Among 11 crystals of space group Cmm2 that contain carbon, which has a volume per atom of 18.573 Å³, within 0.200 Å³? To find out, we calculated the volume per atom of one candidate at a time with PET-MAD-S 1.6 in UPET. We list below the mean atomic mass of all candidates, which is known beforehand.

| candidate | mean atomic mass (u) |
|---|---|
| Zr2GeSn2C3 | 66.07 |
| Zr3Ge2PbC2 | 81.27 |
| Si2Ge3Pb2C | 87.56 |
| Si3Ge2C3 | 33.19 |
| Ta2Si2Ge3C | 81.00 |
| Zn3Cd3C2S2 | 62.15 |
| TaSi3Ge2C2 | 54.31 |
| Hf3Ge2PbC2 | 113.99 |
| HfSi3Ge2C2 | 54.00 |
| Si3Ge2PbC2 | 57.59 |
| Zn3Cd3Te2C2 | 81.26 |

Among crystals of space group Cmm2 that contain carbon, a higher mean atomic mass mostly goes with a larger volume per atom, according to earlier results. This guides which candidate to try next.

A first calculation for Zr3Ge2PbC2 gives 21.888 Å³. The value lies above the target. A crystal with a lower mean atomic mass is therefore next: Si3Ge2PbC2, whose mean atomic mass is 57.59 u. It gives 17.012 Å³. A linear estimate from the last two results places the target near a mean atomic mass of 65.17 u. The closest remaining candidate is Zr2GeSn2C3, at 66.07 u, which gives 18.936 Å³. Fitting a straight line to the last two results gives a mean atomic mass of about 64.47 u for the target. The next candidate is Zn3Cd3C2S2 (62.15 u), the nearest one remaining, which gives 17.542 Å³. After four runs, the search was stopped without a match. Read together with the selection rule, the computed values point to a mean atomic mass between 62.15 u and 66.07 u, but none of the remaining candidates lies in that range. Of all results, that of Zr2GeSn2C3 came closest, at 18.936 Å³.